Here is how I searched 12 crystals that contain hydrogen for a density of 2.14 g/cm³, to within 0.04 g/cm³. Each candidate was calculated separately with r2SCAN+D3(BJ)-ATM in the unnamed plane-wave code. Here are the candidates with their mean atomic mass, which I had beforehand:

```
candidate      structure  mean atomic mass (u)
H3C4S             P2_1/c                 10.39
ZnH10C10Br4N2     P2_1/c                 20.12
H2C3S2            P2_1/c                 14.60
H4SeC9N2            C2/m                 13.69
MgZnH4O4            C2/m                 15.77
CuH12C4N20F2        P4nc                 11.33
TeH5C9ClO            P-1                 17.19
Te2H16C11            P-1                 13.91
H16C11S2             P-1                  7.32
CuH12C4N20Cl2       P4nc                 12.17
H6SeC8              P2_1                 12.07
H5SeC9ClO            P-1                 14.33
```

The choice was guided by earlier results on crystals that contain hydrogen: those with a higher mean atomic mass mostly also have a higher density. First up was CuH12C4N20Cl2, at 2.02 g/cm³. Too low. Next I took H4SeC9N2, whose mean atomic mass is higher (13.69 u), and got 2.14 g/cm³. So this is the crystal I was looking for, and I stopped after two runs.